The question here is at which biaxial strain in the (001) plane the maximum atomic spin moment of MnFeCo2Ni (Fmm2) reaches 2.524 μB, within 0.010 μB. We answer it with r2SCAN calculations in VASP 6.6.1. Structure relaxation was done in an earlier step, using PBEsol. You can choose from -2.4, -1.2, 0, +1.2 and +2.4 %. Other settings cannot be run.

To begin, we calculate at 0 %. The result is 2.746 μB. We are above the target, but one run does not give us a slope. At −2.4 %, the next run gives 2.520 μB.

This meets the target within the tolerance. The search took two runs in total. For exactly 2.524 μB, interpolation between the runs gives a setting of roughly −2.36 %.